**Searching crystals with the fluorite structure for a given minimum optical phonon frequency**

Problem: find a crystal among 10 crystals with the fluorite structure with a minimum optical phonon frequency of 181 cm⁻¹, within 40 cm⁻¹. Method: calculate the minimum optical phonon frequency with PBEsol in SIESTA 5.4.2, candidate by candidate. Below, each candidate is listed with its mean atomic mass, which is known beforehand.

```
candidate  mean atomic mass (u)
CoSi2                        38
ZrH2                         31
LuH2                         59
PtSn2                       144
NiCu2                        62
YH2                          30
NiSi2                        38
VH2                          18
NbH2                         32
TaH2                         61
```

Among crystals with the fluorite structure, a higher mean atomic mass mostly goes with a lower minimum optical phonon frequency, according to earlier results. We use this to choose the next candidate.

We begin with YH2. Its minimum optical phonon frequency comes out as 941 cm⁻¹. Since the value is too high, we choose TaH2, whose mean atomic mass is higher, at 61 u. Its result is 1136 cm⁻¹. With TaH2, the value moved away from the target instead of towards it. This shows that the mean atomic mass does not settle the matter alone, and the search continues. To bring the value down, we pick a crystal whose mean atomic mass is higher: PtSn2, at 144 u. The result is 136 cm⁻¹. To bring the value up, we pick a crystal whose mean atomic mass is lower: NiCu2, at 62 u. The result is 206 cm⁻¹. Since this result lies within the tolerance, this crystal is the one sought.